**Exercise: the biaxial strain in the (0001) plane that gives HfB2 (P6/mmm) a chosen mean nearest-neighbour distance**

Problem: for HfB2 (P6/mmm), which biaxial strain in the (0001) plane brings the mean nearest-neighbour distance to 2.072 Å within 0.002 Å? Each trial is a PBEsol calculation in Quantum ESPRESSO. Runs are possible only at 0, +0.8, +1.6 and +2.4 %.

The first run, at 0 %, gives 2.037 Å. The value is too low. We know that stretching a crystal usually moves its atoms apart, so +1.6 % is the setting to try, and it yields 2.060 Å. Drawing a straight line through the last two points puts the target near +2.43 %. We run the nearest setting, +2.4 %, and get 2.071 Å. Close enough to 2.072 Å, within the tolerance. Done.